# Which strain along [100] under uniaxial stress gives BaSrIrO4 (I4mm) the mean nearest-neighbour distance I wanted

Here the goal is a mean nearest-neighbour distance of 2.182 Å for BaSrIrO4 (I4mm), to within 0.001 Å, by adjusting the strain along [100] under uniaxial stress. I did the calculations with MACE-MPA-0 in MACE 0.3.16. Keep in mind that I can only compute at -4.5, -3, -1.5 and 0 %.

I started at 0 % and got 2.190 Å. So far the value is too high. We know that stretching a crystal usually moves its atoms apart, so the next setting I tried was −1.5 %. It gave 2.186 Å.

From a linear estimate on the last two runs, the target should be at about −3.0 %. I went with −3 %, the nearest option, and it gives 2.182 Å. Since this is within the tolerance, I ended the search here.